We look for the pressure that gives Mg2Cd4Se3S3 (P3m1) a change in volume per atom of -8.34 %, within 0.40 %, using PBEsol calculations in GPAW 26.7.0. For this exercise, the available settings are limited to 2, 4, 6 and 8 GPa.

The first run, at 2 GPa, gives -3.28 %. Since the starting setting was an extreme one and its result came out too high, the search can only move in one direction. Trying 6 GPa gives -8.49 %. Since this is within the tolerance, no further runs are needed. In total the search took two runs. Exactly -8.34 % corresponds, by interpolation between the runs, to about 5.88 GPa.